Goal: the pressure that brings the minimum direct gap of KH (rock salt) to 3.22 eV, within 0.01 eV. Each run is a calculation with PBEsol in VASP. The calculations can be set up at 0, 1.5, 3 and 6 GPa, and at no other settings.

The first run, at 0 GPa, gives 3.25 eV. The starting point was the extreme setting, and the value it produced was too high. Because no setting lies further out, the remaining candidates are all on one side. Running 1.5 GPa gives 3.22 eV. The result is within the tolerance, so no further runs are needed. The search took two runs in total.